## Setting share of Cs replaced by Tl to obtain a target density for CsPbBr3 (Pnma)

At which share of Cs replaced by Tl would the density of CsPbBr3 (Pnma) come to 4.895 g/cm³, within 0.040 g/cm³? This was determined by AM05 calculations in SIESTA. Only the settings 0, 25, 50 and 75 % were available for the runs.

The first run, at 50 %, gave 5.502 g/cm³. Being too high, the first result alone did not indicate which way to move. A second run at 0 % gave 4.908 g/cm³. With the result within the tolerance around the target of 4.895 g/cm³, the search was complete after two runs.